This part of the data set records a search for the biaxial strain in the (001) plane that brings the band gap of Ag4Br3Cl (Pm-3m) to 0.399 eV, to within 0.008 eV, using calculations with PBE in CP2K 2026.2. Because runs are possible only at -2.4, -1.6, -0.8 and 0 %, any setting outside this list lies beyond what the data set can address.

The initial run is made at 0 % and gives 0.561 eV. The search began at one end of the settings, where the result turned out too high. Only one direction was left open after that, and the following run, at -0.8 %, gave 0.509 eV. Drawing a straight line through the two most recent results puts the target at about -2.49 %. The closest setting that can be used is -2.4 %, which gives 0.404 eV. The result falls within the tolerance around the target 0.399 eV, which ended the search after three runs.